# Share of Zn replaced by Mg needed for a given lattice parameter a in ZnO (zinc blende)

At which share of Zn replaced by Mg does the lattice parameter a of ZnO (zinc blende) reach 4.609 Å, within 0.001 Å? Calculations with PBE in VASP answer this. We can run at 0, 25, 50 and 75 %. No other settings are possible.

We start at 50 %. The result is 4.613 Å. The value is too high. With one point the direction is unclear. At 25 %, the second run gives 4.620 Å.

Drawing a straight line through the last two results gives about 64 %. The nearest setting we can use is 75 %. There the value is 4.609 Å. This is close enough to the target of 4.609 Å. The search is complete.